A target band gap among films that contain gallium

The aim is to find, among 11 films that contain gallium, one with a band gap of 1.932 eV to within 0.070 eV. Each candidate was calculated in turn with PBEsol in the unnamed code.

For each candidate, the mean nearest-neighbour distance from earlier calculations is as follows:

| candidate | crystal structure | film | mean nearest-neighbour distance (Å) |
|---|---|---|---|
| GaInAs2(11-20) | R3m | 12.5 Å | 2.488 |
| AlGaIn2Sb4(11-20) | P3m1 | 6.7 Å | 2.706 |
| GaAlN2(11-20) | R3m | 7.8 Å | 1.858 |
| GaBSb2(11-20) | R3m | 4.0 Å | 2.298 |
| TiGa3(111) | Cu3Au type | 9.1 Å | 2.691 |
| AlGa4Sb5(11-20) | R3m | 8.7 Å | 2.641 |
| GaAlP2(11-20) | R3m | 5.8 Å | 2.338 |
| LuGaO3(001) | C2/m | 11.9 Å | 1.899 |
| Zr2Ga(101) | I4/mcm | 10.5 Å | 2.769 |
| Al4GaSb5(11-20) | R3m | 6.5 Å | 2.657 |
| ScGa2N3(110) | – | 10 Å, Sc at the surface | 1.951 |

The choice is guided by earlier results for films that contain gallium: in these, a larger mean nearest-neighbour distance usually comes with a smaller band gap.

For GaInAs2(11-20), the first candidate, the band gap is 0.726 eV. Too low. A smaller mean nearest-neighbour distance should help, so GaAlN2(11-20) (1.858 Å) comes next, giving 1.901 eV. This is the crystal sought, so the search ends here.